**Target electronic permittivity for SiO2 (rutile): search over biaxial strain in the (100) plane**

The biaxial strain in the (100) plane is sought at which SiO2 (rutile) has an electronic permittivity of 3.537, to within 0.005. The electronic permittivity is calculated with PBEsol using Quantum ESPRESSO 7.5. Runs can be performed at -2, -1, 0, +1 and +2 %, and at no other setting.

At 0 %, the first run yields 3.479. Too low so far. The direction cannot be inferred from a single run, so the next run is at +2 %, with a result of 3.537. This lies within the tolerance of the target value, and the search ends here.